# Finding the pressure that gives K2SrH2Br2 (P4/mmm) the wanted minimum direct gap

The aim is to find the pressure at which K2SrH2Br2 (P4/mmm) reaches a minimum direct gap of 3.756 eV, to within 0.010 eV. We use HSE06@PBE calculations, run in GPAW. Before these calculations, all structures were relaxed with r2SCAN+D3(BJ). We can only run the calculation at 0, 2, 4 and 8 GPa.

We start at 2 GPa, which gives 3.956 eV. This is above the target, and one point is not enough to show which way to move. A second run at 8 GPa gives 3.760 eV. That falls within the tolerance, which finishes the search after two runs.